The question for BaMnSb2 (I4/mmm) is at which pressure its maximum atomic spin moment reaches 4.126 μB, within 0.020 μB. We answer it with PBEsol calculations in CP2K 2026.2. Before these calculations, the structures had already been relaxed with r2SCAN. The setup allows runs at 0, 2, 4 and 8 GPa only, and nothing in between.

Our first calculation was done at 0 GPa. It gives 4.326 μB. The first run already used the setting at the end of the range, and its value came out too high. Only settings on one side remain, so the next run used 2 GPa, which gave 4.257 μB. A linear estimate from the two most recent runs gives about 5.8 GPa. The nearest available setting is 4 GPa, which yields 4.192 μB. We are closer but not there yet, so we continued in the same direction to 8 GPa. It gives 4.078 μB. We stopped here with no setting inside the tolerance. The results for 4 GPa and 8 GPa, two neighbouring settings, lie on either side of 4.126 μB. The closest is 8 GPa with 4.078 μB, and a straight line between the two points reaches the target near 6.3 GPa.